Tuning the melting point of Rh3Pb2Se2 (R-3m) by pressure

At which pressure does Rh3Pb2Se2 (R-3m) have a melting point of 1219.6 K, within 8.0 K? This is determined with PBEsol calculations in VASP 6.6.1. Melting was simulated with a machine-learned potential, and the result corrected to PBEsol. The answer must come from runs at 0, 2, 4 and 8 GPa, since these are the only settings that can be computed.

At 0 GPa, the result is 1055.5 K. The opening run at the end of the available range fell short of the target. With one side excluded, 2 GPa is tried next. It gives 1131.4 K.

A linear estimate from the last two runs puts the target at about 4.3 GPa. The run at 4 GPa, the closest setting, gives 1153.3 K. A straight-line estimate gives about 10.1 GPa. The nearest setting, 8 GPa, yields 1219.8 K. The result lies within the tolerance, and no further runs are needed.